**Matching a required formation energy within a set of crystals that contain zinc**

Among 10 crystals that contain zinc, a crystal with a formation energy of -0.52 eV/atom (tolerance 0.05 eV/atom) was sought. Each candidate was calculated in turn with PBEsol in CP2K 2026.2.

The mean atomic mass was known for each candidate in advance:

\begin{tabular}{lrr}
\hline
candidate & structure & mean atomic mass (u) \\
\hline
ZnHg4Se5 & R3m & 126.26 \\
Zn2SeS & Pmc2\_1 & 60.45 \\
ZnAlInO4 & R3m & 38.74 \\
ZnSiN2 & P3m1 & 30.37 \\
ZnCdTe2 & R3m & 108.25 \\
Zn3CdTe2SeS & Amm2 & 84.35 \\
ZnCd3TeSe2S & Cm & 90.03 \\
Mg7ZnS8 & Cmmm & 30.75 \\
ZnAg2SnTe4 & Ama2 & 113.78 \\
VZn4N4 & P-43m & 40.94 \\
\hline
\end{tabular}

Earlier results for crystals that contain zinc showed that those with a higher mean atomic mass mostly had a higher formation energy. This trend was used to choose the next candidate.

A first calculation for ZnSiN2 returned -0.62 eV/atom.

With the result too low, the search moved to a higher mean atomic mass: ZnAlInO4 (38.74 u), which gave -2.07 eV/atom.

The rule of thumb failed for ZnAlInO4, whose result moved further from the target. The mean atomic mass was clearly not the only influence, and the search proceeded. To bring the value up, a higher mean atomic mass was needed. ZnHg4Se5, at 126.26 u, was calculated and returned -0.27 eV/atom.

A straight-line estimate through the two latest results pointed to a mean atomic mass near 114.10 u. Among the candidates left, ZnAg2SnTe4 (113.78 u) was closest. Its result was -0.20 eV/atom.

ZnAg2SnTe4 did not follow the rule of thumb: its result moved away from the target. The mean atomic mass alone was therefore not decisive, and further candidates were calculated. To bring the value down, a lower mean atomic mass was needed. ZnCd3TeSe2S, at 90.03 u, was calculated and returned -0.52 eV/atom.

This crystal satisfied the criterion, and the search was closed.